A prescribed change in volume per atom for Y2GaInO6 (R3) and the pressure required to reach it

For Y2GaInO6 (R3), the pressure is sought at which the change in volume per atom amounts to −6.631 %, with a tolerance of 0.300 %. Calculations with PET-OMAD-S in UPET 0.3.1 serve to find it. The settings open to calculation are restricted to 4, 8, 12 and 16 GPa.

The search is begun at 16 GPa, where −8.572 % is obtained. The first run was made at the outermost setting available, and the value it gave lies below the target. Only settings on one side therefore remain, and the next run is made at 8 GPa, which gives −4.657 %. A straight line through the last two runs reaches the target at about 12.0 GPa. The nearest available setting is 12 GPa, which gives −6.680 %. This value lies within the tolerance of the target, so the search is concluded after three runs.